**Finding the pressure that gives Cu (fcc) a desired change in volume per atom**

At which pressure does the change in volume per atom of Cu (fcc) come to -4.987 %, within a tolerance of 0.200 %? To answer this, a series of PET-OMAD-S calculations was run in UPET 0.3.1. Calculations are available only at 3, 6, 9 and 12 GPa, so the answer can be given only in terms of these settings.

The first setting tried is 12 GPa, which gives -6.434 %.

The opening run used a setting at the limit of the range, and its value turned out to be too low. This left only one side of the range open, so the search moved on to 9 GPa, where the value was -5.087 %.

This falls within the tolerance around the target of -4.987 %, so the search closes after two runs.